# Minimum direct gap of BiI3 (P-3) and the biaxial strain in the (0001) plane required for a given value

This entry determines, by calculations with PBE+D3(BJ) in Quantum ESPRESSO 7.5, the biaxial strain in the (0001) plane that brings the minimum direct gap of BiI3 (P-3) to 2.473 eV within 0.008 eV. Runs can be performed only at 0, +1.2, +2.4 and +3.6 %.

The first calculation, at +2.4 %, yields 2.360 eV. The result lies below the target. To learn which way to go, a second calculation is made at 0 %, giving 2.468 eV. The result meets the target within the tolerance, and the search stops here, after two runs.